## SiGe (zinc blende): setting the volume per atom by strain along [111] under uniaxial stress

The goal is the strain along [111] under uniaxial stress at which SiGe (zinc blende) has a volume per atom of 20.302 Å³, to within 0.030 Å³. Runs use LDA in CP2K 2026.2. The calculations can be run at -2, -1, 0, +1 and +2 % and at no other settings.

At 0 %, the calculation gives 20.585 Å³. Stretching a crystal usually gives it more volume. With the value so far too high, the search continues at -1 %, which yields 20.446 Å³.

A straight line through the last two runs reaches the target at about -2.0 %. The nearest available setting is -2 %, which gives 20.311 Å³. This matches the target of 20.302 Å³ within tolerance. The search stops after three runs.

The table below lists all runs described above, in the order in which they were made.

| strain (%) | volume per atom (Å³) |
|---|---|
| 0 | 20.585 |
| -1 | 20.446 |
| -2 | 20.311 |